We seek a crystal with a mean nearest-neighbour distance of 2.9782 Å, within 0.0300 Å, among 11 crystals of space group P-3m1. Each candidate is calculated in turn with vdW-DF-C09, using SIESTA. The candidates and their known mean atomic masses are listed below.

```
candidate   mean atomic mass (u)
Y2GaInO6                      46
Sc2Ge2Se5                     70
Zn2In2S5                      58
AlMoN2                        38
Cd3Te2Se                     112
SrZn2P2                       56
MgPb2TeSe2                   121
Sc2Ge2O5                      35
GeSnSe4                       85
Sc2Ge2S5                      44
Sc2Zn2S5                      42
```

In crystals of space group P-3m1, the mean nearest-neighbour distance has mostly increased with the mean atomic mass in earlier results. The search relies on this tendency when choosing candidates.

The calculation begins with GeSnSe4 and yields 2.6904 Å. This result is too low. A crystal with a higher mean atomic mass is taken next. This is Cd3Te2Se, with a mean atomic mass of 112 u, and it gives 2.9306 Å. Fitting a straight line through the last two results points to a mean atomic mass of about 117 u. MgPb2TeSe2 is the closest candidate left, at 121 u, and gives 2.9845 Å. With this result the sought crystal is found. The search is complete.